At what strain along [11-20] under uniaxial stress does the minimum direct gap of BN (P6_3/mmc) reach 4.24 eV, within 0.01 eV? We answer this with r2SCAN calculations in VASP 6.6.1. Before the calculations, the structures were relaxed using rev-vdW-DF2. Only -2, -1, 0, +1 and +2 % can be used as settings for the runs.

We started at 0 %, which gives 4.18 eV. Too low, but a single run gives no direction, so we added a run at +1 %. It gives 4.14 eV. The result moved away from the target, so the next run is at -1 %, in the opposite direction, giving 4.21 eV. The last two points, joined by a straight line, meet the target at about -1.9 %. We used -2 %, the nearest setting, which gives 4.24 eV. That falls within the tolerance, which ends the search after four runs.